The change in volume per atom of LaFeBi2O6 (R3) is to reach -5.131 %, within 0.500 %, by choice of the pressure. Runs use r2SCAN in VASP. No settings other than 5, 10, 15 and 20 GPa are available for runs.

Starting at 20 GPa gives -14.698 %. Because the first run, at the end of the range, already came out too low, the search moves to the remaining side and continues with 15 GPa: -12.246 %.

The change was in the right direction but insufficient, so 10 GPa is next: -9.249 %. The last two runs, joined by a straight line, put the target at about 3.1 GPa. The run at 5 GPa, nearest available, gives -5.375 %. That is close enough to the target, so the search stops here.